Finding a target energy above the bulk among sheets that contain oxygen

The goal is a crystal with an energy above the bulk of 0.338 J/m². A deviation of up to 0.020 J/m² is accepted. There are 13 sheets that contain oxygen to choose from. We calculate them one by one with r2SCAN+D3(BJ) in VASP 6.6.1. The mean nearest-neighbour distance of each candidate is known from earlier calculations. The values are listed below.

| candidate | form | mean nearest-neighbour distance (Å) |
|---|---|---|
| AlClO | 3 layers | 2.0009 |
| Si3GeC2O4 | 2 layers | 1.7173 |
| AsPO4 | single layer | 1.5752 |
| TiClO | 2 layers | 2.1226 |
| PtO2 | single layer | 2.0349 |
| CuO2 | 2 layers | 1.9146 |
| Ge3Sb2O9 | 2 layers | 1.7758 |
| Tl2O | 2 layers | 2.5330 |
| BiClO | 2 layers | 2.5611 |
| BiIO | single layer | 2.6873 |
| BiBrO | 3 layers | 2.6096 |
| SbPO4 | 2 layers | 1.6088 |
| Sb2S2O | single layer | 2.2748 |

In earlier results for sheets that contain oxygen, the mean nearest-neighbour distance and the energy above the bulk mostly move in opposite directions. A larger mean nearest-neighbour distance thus points to a lower energy above the bulk. This guides the choice.

For CuO2, the first candidate, the energy above the bulk is 0.616 J/m².

The value exceeds the target. A larger mean nearest-neighbour distance is called for. Tl2O has 2.5330 Å and gives 0.354 J/m².

This is the crystal that was sought.